Which of 11 crystals that contain strontium has a formation energy of −1.09 eV/atom, within 0.10 eV/atom? We calculate the formation energy for one candidate at a time, with PBE in VASP 6.6.1.

The mean atomic mass is available for all candidates:

\begin{tabular}{lrr}
\hline
candidate & structure & mean atomic mass (u) \\
\hline
Sr3HfF10 & Pmmm & 45.10 \\
Sr4NbAlO8 & C2/m & 42.74 \\
Sr2CdNi2 & C2/c & 81.01 \\
SrFe9Ge4 & I4/mcm & 62.91 \\
Sr2NbAlO6 & P4/mmm & 39.11 \\
BaSrTi2S6 & P-6m2 & 51.30 \\
BaSrTiPbO6 & Pmm2 & 57.60 \\
Sr2Sn2As3Cl3 & Cm & 74.38 \\
SrPbO3 & Imma & 68.56 \\
BaSr2Ta3O9 & P4/mmm & 66.63 \\
KSrNbWO6 & F-43m & 49.95 \\
\hline
\end{tabular}

The choice is guided by earlier results for crystals that contain strontium: there, a higher mean atomic mass mostly means a higher formation energy. We start with SrPbO3. Its formation energy comes out as −1.72 eV/atom. Below target. The next candidate, Sr2Sn2As3Cl3, has a higher mean atomic mass of 74.38 u and gives −1.04 eV/atom. This crystal fits the target within tolerance, so the search stops here.